Goal: find among 10 crystals of space group P4_2/mnm a crystal whose bulk modulus is 93 GPa, within 5 GPa. Each candidate was calculated separately with PET-OMAD-S in UPET 0.3.1.

The mean nearest-neighbour distance of each candidate was already known from earlier calculations and is listed below.

```
candidate,mean nearest-neighbour distance (Å)
CdO,2.157
In3Os,2.664
InP,2.526
BeO,1.618
AlAs,2.444
MgO,1.958
GaP,2.337
AlN,1.868
GaN,1.917
SiO2,1.766
```

Earlier results for crystals of space group P4_2/mnm showed that those with a larger mean nearest-neighbour distance mostly have a lower bulk modulus. This guided the choice of candidates. For GaP, the first candidate, the result was 74 GPa. The value was below the target. We moved to a smaller mean nearest-neighbour distance and took CdO (2.157 Å), which gave 91 GPa. This was the crystal we were looking for, so the search ended after two runs.